The aim is to find, among 16 crystals that contain zirconium, one whose shear modulus comes to 91.51 GPa, within 3.00 GPa. I ran SevenNet-0 in SevenNet for one candidate at a time.

From earlier calculations I already have the mean nearest-neighbour distance of every candidate. They are listed here:

| candidate | mean nearest-neighbour distance (Å) |
|---|---|
| Zr4CrC2N3 (I4/mmm) | 2.21 |
| ZrO2 (fluorite) | 2.23 |
| ZrPtRuSi2 (I-4m2) | 2.49 |
| ZrHfGe2O8 (C222) | 1.95 |
| Zr2Cr2SiC3 (P3m1) | 2.21 |
| ZrHfMn4 (P6_3mc) | 2.58 |
| Zr3HfS8 (R-3m) | 2.70 |
| ZrNiSn (P-62m) | 2.70 |
| Zr6ZnPt (Pm-3) | 2.81 |
| ZrP (rock salt) | 2.65 |
| ZrHfNb2N4 (P2/m) | 2.23 |
| Zr2Hf2NbN5 (R3m) | 2.25 |
| ZrNiO3 (R-3) | 2.06 |
| Mg3Zr2O7 (Cmc2_1) | 2.04 |
| ZrTi2NbO8 (P-1) | 2.00 |
| ZrHf4Al3 (P-6m2) | 3.04 |

In my earlier results for crystals that contain zirconium, those with a larger mean nearest-neighbour distance mostly have a lower shear modulus. I used this to guide the choice, but only within crystals that contain zirconium.

The search began with ZrHf4Al3, which gave a shear modulus of 24.11 GPa. That is too low, so I moved to a crystal with a smaller mean nearest-neighbour distance: Zr2Hf2NbN5, at 2.25 Å. It gave 89.87 GPa. That matches the target of 91.51 GPa within the tolerance, which makes this crystal the one sought. The search took two runs.